## Finding the share of Co replaced by Ru that gives Co2NiRh (Pmm2) a chosen lattice parameter b

The aim is a lattice parameter b of 4.108 Å for Co2NiRh (Pmm2), within 0.001 Å, and the setting to vary is the share of Co replaced by Ru. Each run is a PET-OMat-S calculation in UPET 0.3.1. For this question I work with the settings 0, 6.25, 12.5 and 25 % only, because those are the ones at which a run can be done.

I begin at 6.25 %, which gives 4.116 Å. That is too high, and a single run does not tell me which way to go, so I try 0 % next. This gives 4.108 Å. The result lies within the tolerance of the target, so I am done after two runs.